**Finding the strain along [110] under uniaxial stress that gives BaO2 (I4/mmm) a chosen volume per atom**

The question here is which strain along [110] under uniaxial stress sets the volume per atom of BaO2 (I4/mmm) to 16.568 Å³, within 0.010 Å³, and we answer it with r2SCAN+D4 calculations in VASP. The available settings are -1.5, -0.75, 0, +0.75 and +1.5 %, and no others.

At 0 %, the first run yields 16.439 Å³.

The current result is too low. It is known that stretching a crystal usually gives it more volume. The search accordingly steps to +1.5 %, where the value becomes 16.575 Å³.

The result meets the target within the tolerance, and the search stops after two runs.

For exactly 16.568 Å³, interpolation between the runs suggests about +1.423 %.